### Finding the pressure that gives Ta2NbRu3 (P4/mmm) a desired density

We want to find the pressure at which Ta2NbRu3 (P4/mmm) has a density of 13.642 g/cm³, to within 0.050 g/cm³, using r2SCAN calculations in VASP 6.6.1. Calculations are available only at the following settings: 0, 5, 10 and 20 GPa.

The first run, at 0 GPa, gives 13.162 g/cm³. The value so far is too low. Since pressure raises the density, the next setting to try is 10 GPa, which gives 13.676 g/cm³. With that, the target is met within the tolerance, and the search ends. Interpolated between the runs, the setting for exactly 13.642 g/cm³ is about 9.34 GPa.